It was to be determined at which biaxial strain in the (110) plane the in-plane stress of ScAlN2 (P4/mmm) comes to −9.99 GPa within 0.90 GPa. Calculations were performed with UPET at the PET-OMat-S level. For this search, computations are limited to the settings -2, -1, +1 and +2 %.

The search was started at +1 %. The result was 3.97 GPa.

A value that is too high has been obtained up to this point. Since more stretching needs more tensile stress, the setting −2 % is selected next, and the result is −9.85 GPa.

The tolerance is met, and the search is concluded with two runs in total.